The question considered here is which biaxial strain in the (001) plane brings the minimum optical phonon frequency of MgF2 (rutile) to 62 cm⁻¹, to within 2 cm⁻¹. It is answered by calculations in VASP 6.6.1 with PBEsol. Runs were possible at -3.6, -2.4, -1.2 and 0 % only, and the discussion below is confined to these settings.

Beginning at 0 %, the first run returns 83 cm⁻¹. With the initial run placed at the end of the range and its result lying above the target, every remaining candidate setting lies on a single side. Of these, -2.4 % is taken next, and it gives 62 cm⁻¹. The result agrees with the target of 62 cm⁻¹ to within the tolerance, so no further runs are required.